Target: a band gap of 1.96 eV for Cs4GeSnCl12 (R-3m), to within 0.10 eV. Variable: share of Cl replaced by I. Calculations: r2SCAN+D3(BJ)-ATM, the unnamed code. Calculations are available only at 0, 8.3, 58.3, 91.7 and 100 %.

At 91.7 %, the calculation yields 0.15 eV. The result lies below the target. To find out which way the value moves, a run at 100 % is made, giving 0.00 eV. The value moved away from the target. A run at 58.3 %, on the opposite side, gives 0.75 eV. The last step went in the right direction but not far enough. The next run, at 8.3 %, gives 1.98 eV. This meets the target within the tolerance. No further runs were made. An interpolated estimate of the setting for exactly 1.96 eV is 9.11 %.